At which share of S replaced by Te does the bulk modulus of CdS (wurtzite) come to 43 GPa, within 1 GPa? This is determined with PET-OMAD-S in UPET 0.3.1. Computations were restricted to 0, 25, 50, 75 and 100 %.

At 25 %, the first run yields 53 GPa. Too high, but with one run the direction is unknown. A second run at 75 % gives 43 GPa. The result matches the target of 43 GPa within tolerance, and no further runs are needed.